### Searching crystals of four elements for a target maximum zone-centre phonon frequency without LO shift

The question here is which of the 13 crystals of four elements comes to a maximum zone-centre phonon frequency without LO shift of 505.1 cm⁻¹, to within 20.0 cm⁻¹. Calculations are done one candidate at a time, with LDA in CP2K. Earlier calculations give the following values of bulk modulus for the candidates:

```
candidate	structure	bulk modulus (GPa)
CaCdHg6S8	P-42m	61.59
CuAsPCl	P3m1	52.44
ZrTiPTe2	R3m	53.60
AlSbTe2Se	R3m	38.74
Rb2Ca2SbAs	P4mm	22.73
HgPb3Te3S	Pmm2	40.59
CdHg2Te2S	P3m1	49.55
Zn2Sn2TeSe3	P4/mmm	66.26
Ga2InAs2P	I-4m2	72.37
Al2GaInO6	R3	218.74
TiVCN	P4/mmm	327.79
In4BAsP4	Imm2	77.32
GeSnTeSe	R3m	45.76
```

Earlier results for crystals of four elements show that those with a higher bulk modulus mostly have a higher maximum zone-centre phonon frequency without LO shift, and this guided the choice of candidates. The search begins with GeSnTeSe, whose maximum zone-centre phonon frequency without LO shift comes out at 173.2 cm⁻¹. The value is below the target, so Al2GaInO6 is chosen for its higher bulk modulus of 218.74 GPa. Its result is 701.6 cm⁻¹. To bring the value down, a candidate with a lower bulk modulus is needed. In4BAsP4, whose bulk modulus is 77.32 GPa, gives 512.5 cm⁻¹. As this is close enough to the target of 505.1 cm⁻¹, no further crystals were examined.